A search among crystals of space group Cm for a wanted band gap

We seek, among 9 crystals of space group Cm, a crystal with a band gap of 1.033 eV. A deviation of 0.050 eV is accepted. Each candidate is calculated separately with PBE, using FLEUR MaX-R8.1. The structures used here come from an earlier relaxation with PBEsol. For every candidate, the mean atomic mass is already known. The table lists it.

<table>
<tr><th>candidate</th><th>mean atomic mass (u)</th></tr>
<tr><td>In4SbAs2P</td><td>95.23</td></tr>
<tr><td>Y2ScInN4</td><td>49.20</td></tr>
<tr><td>LaY3O6</td><td>50.16</td></tr>
<tr><td>SiGe</td><td>50.36</td></tr>
<tr><td>ScAlGa2In2N6</td><td>43.76</td></tr>
<tr><td>TaAl7CuW2</td><td>72.82</td></tr>
<tr><td>TaNb5AsP5</td><td>72.94</td></tr>
<tr><td>VW2CN2</td><td>76.44</td></tr>
<tr><td>Ga3InN4</td><td>47.50</td></tr>
</table>

For crystals of space group Cm, earlier results indicate that the mean atomic mass and the band gap tend to move in opposite directions. This informs which candidate to try.

The search starts with ScAlGa2In2N6, which gives 1.374 eV. The result lies above the target. We therefore turn to a crystal with a higher mean atomic mass: Y2ScInN4, at 49.20 u. Its value is 0.971 eV. A straight line through the two latest results suggests a mean atomic mass of about 48.36 u. Since Ga3InN4 lies nearest, at 47.50 u, it is calculated next. The value is 1.035 eV. The search is complete after three runs. This is the crystal sought.